Calculations with G0W0@PBE in VASP 6.6.1 are run on 13 crystals that contain oxygen, one after the other, until one has a minimum direct gap of 6.49 eV within 0.30 eV. The crystal structures were relaxed beforehand with LDA. The candidates and their known mean atomic mass are listed here.

```
candidate         structure  mean atomic mass (u)
ZrHfO4                P-4m2                    56
K2TaNbO6              Fm-3m                    45
ScTaO4                P-4m2                    48
BaSrTi2O6            P4/mmm                    42
SiGeSn2O8              C2/m                    39
ZrTiO4                   Pc                    34
ZnO                wurtzite                    41
CaSnO3     cubic perovskite                    41
SiO2                 P3_121                    20
LaTaO4                P-4m2                    64
Si3SnO8                  C2                    28
Ba2ZrTiO6             Fm-3m                    51
LiAlO2                 R-3m                    16
```

The choice is guided by earlier results for crystals that contain oxygen. In these, the minimum direct gap is mostly smaller where the mean atomic mass is higher.

1. A first calculation on BaSrTi2O6 gives 3.34 eV.
2. This is too low. A crystal with a lower mean atomic mass is next: SiO2, with 20 u. It gives 9.35 eV.
3. From a straight line through the last two points, the target lies near a mean atomic mass of 30 u. We take Si3SnO8, at 28 u, and get 6.62 eV.

This meets the target of 6.49 eV. The search ends here.